For Al4Sb3P (P-43m), which biaxial strain in the (001) plane gives a maximum zone-centre phonon frequency without LO shift of 369.92 cm⁻¹, to within 1.00 cm⁻¹? Calculations with PBEsol, run in VASP 6.6.1, will tell us. The set of available settings is limited to -3, -2, -1 and 0 %.

Starting at 0 %, we obtain 362.63 cm⁻¹. At the extreme setting the value is too low. With no setting further out to try, the search has to continue on the opposite side, and -2 % is the next candidate. Its result is 375.71 cm⁻¹. A linear estimate from the last two runs puts the target at about -1.1 %. The nearest setting we can use is -1 %, giving 369.41 cm⁻¹. This result is close enough to the target, so no further runs are needed.